Which biaxial strain in the (0001) plane brings the minimum direct gap of SiO2 (P6_422) to 5.80 eV, within 0.01 eV? Calculations with PBE, carried out in VASP 6.6.1, settle this. A separate relaxation with r2SCAN supplied the crystal structures. The available runs are limited to -2.4, -1.6, -0.8 and 0 %.

We begin at -1.6 %. The result is 5.84 eV. The first result is too high. A second run at -2.4 % is needed to see the trend, and it gives 5.80 eV. The tolerance is satisfied. The search therefore ends.